**Searching crystals with the rock-salt structure for a target maximum atomic spin moment**

Among 9 crystals with the rock-salt structure, we want the one whose maximum atomic spin moment lies within 0.09 μB of 3.52 μB. We calculate the maximum atomic spin moment for one candidate at a time with LDA (VWN), using FLEUR. The structures used here were first relaxed with PBE. The tabulated values were then calculated on those fixed structures.

Previous calculations provide the density of states near the Fermi level for every candidate:

| candidate | DOS within 0.2 eV of the Fermi level (states/eV per atom) |
|---|---|
| NiO | 0.995 |
| FeO | 0.699 |
| MnS | 0.606 |
| CrN | 1.310 |
| NdSe | 5.912 |
| MnTe | 0.763 |
| MnSe | 0.596 |
| CoO | 2.024 |
| MnO | 0.540 |

For crystals with the rock-salt structure, previous results indicate that the maximum atomic spin moment mostly falls as the density of states near the Fermi level rises: a higher density of states near the Fermi level tends to mean a smaller maximum atomic spin moment. The choice of candidate follows this trend.

1. The first candidate is MnS, and its maximum atomic spin moment comes out at 3.92 μB.
2. To bring the value down toward the target, we try a higher density of states near the Fermi level. NiO, at 0.995 states/eV per atom, gives 0.00 μB.
3. Since the value is too low, the next choice is FeO, whose density of states near the Fermi level of 0.699 states/eV per atom is lower. It yields 3.57 μB.

That result is within the tolerance, so this crystal is the one sought.